There are 12 crystals that contain aluminium. We need one with a minimum direct gap of 0.824 eV within 0.200 eV. Each candidate is run separately with GLLB-SC in GPAW 26.7.0. All geometries come from a prior relaxation with PBEsol. The table lists the known mean atomic mass of each candidate.

| candidate | structure | mean atomic mass (u) |
|---|---|---|
| AlIn3As4 | P-4m2 | 83.89 |
| Al5GaN6 | P3m1 | 24.06 |
| Al7InN8 | Cmmm | 25.98 |
| AlSb | zinc blende | 74.37 |
| Al5BN6 | R3 | 19.15 |
| AlBAs2 | P3m1 | 46.91 |
| Al2GaAs3 | I-4m2 | 58.08 |
| AlN | wurtzite | 20.49 |
| BaZrAl2O6 | P2_1/m | 37.85 |
| AlSb | wurtzite | 74.37 |
| LiAlTe2 | I-42d | 72.28 |
| Al2InN3 | Cmc2_1 | 35.13 |

Earlier results on crystals that contain aluminium are used here. In that group, the minimum direct gap is mostly smaller where the mean atomic mass is higher.

1. Start: AlSb (zinc blende), with a minimum direct gap of 2.650 eV.
2. Too high, so we look for a higher mean atomic mass. AlIn3As4 has 83.89 u. It gives 0.703 eV.

This is the crystal that was looked for. The search ends after two runs.